### Identification of a crystal with a target electron affinity among single layers

For a set of 13 single layers, a candidate with an electron affinity of 3.702 eV, within 0.100 eV, was sought. The calculations were performed with VASP and HSEsol, one candidate at a time. All calculations were performed on geometries previously relaxed with PBEsol.

Earlier calculations provide the band gap for every candidate. These values are given below.

| candidate | band gap (eV) |
|---|---|
| SiS2 | 2.69 |
| PbI2 | 3.19 |
| ZrTiSeS2O3 | 1.41 |
| Bi4Sb2Te9 | 1.15 |
| PtSnTeSeS2 | 0.81 |
| WO2 | 2.05 |
| Hf2TiSnS8 | 1.40 |
| BN | 5.77 |
| Cu2MoS4 | 2.16 |
| GeC | 2.85 |
| GaCl3 | 5.46 |
| AlGaPBr | 0.95 |
| InS | 2.86 |

For single layers, earlier results indicate that the electron affinity is mostly smaller when the band gap is larger. This relation was applied in selecting the candidates.

The first candidate was ZrTiSeS2O3, for which an electron affinity of 4.165 eV was obtained.

The result lay above the target. Accordingly, a candidate with a larger band gap was selected, namely WO2 (2.05 eV), which gave 5.006 eV.

Contrary to expectation, the value obtained for WO2 lies further from the target, showing that the band gap alone does not govern the outcome. The search was continued. As the value was too high, PbI2 was taken next because of its larger band gap of 3.19 eV. A value of 3.721 eV was obtained.

This crystal is therefore the one that was sought, and the search was ended.